Among 8 crystals that contain nickel, I look for one whose transverse speed of sound is 2.59 km/s within 0.03 km/s. Each candidate gets its own PET-OMAD-S calculation in UPET. The table below lists the mean atomic mass of each candidate, which is already known.

\begin{tabular}{lr}
\hline
candidate & mean atomic mass (u) \\
\hline
InNi (CsCl type) & 86.76 \\
Ni3Ge (Cu3Au type) & 62.18 \\
HfNi (Cmcm) & 118.59 \\
YNi2 (cubic Laves) & 68.76 \\
ScNi (CsCl type) & 51.82 \\
Ni3Se2 (R32) & 66.80 \\
NiIrSi4 (P4/mmm) & 60.54 \\
ZrInNi2 (Heusler) & 80.86 \\
\hline
\end{tabular}

In earlier results for crystals that contain nickel, the transverse speed of sound mostly went down when the mean atomic mass went up. This guides the search.

The search begins with Ni3Ge. Its transverse speed of sound is 3.14 km/s. Too high, so I move to a higher mean atomic mass and pick InNi (86.76 u). The result is 2.00 km/s. From the last two results, a linear estimate puts the target at a mean atomic mass of about 74.04 u. Among the remaining crystals, YNi2 is closest with 68.76 u. It gives 2.60 km/s. That matches the target of 2.59 km/s within the tolerance, and I stop after three runs.